Task: find the biaxial strain in the (001) plane at which MnHgSeS (Cm) has a maximum atomic spin moment of 3.94 μB ± 0.01 μB, using LDA in GPAW. Geometries come from an earlier relaxation with PBEsol. No setting other than 0, +1.5, +3 and +4.5 % can be run.

Starting point: +1.5 %, giving 3.97 μB.

That is too high, and one run does not show which way to go, so a second run follows at +3 %: 4.00 μB.

A straight line through the last two results points to roughly 0.0 %. We take 0 %, the nearest setting available, and get 3.94 μB.

The result is close enough to 3.94 μB, and the search ends here.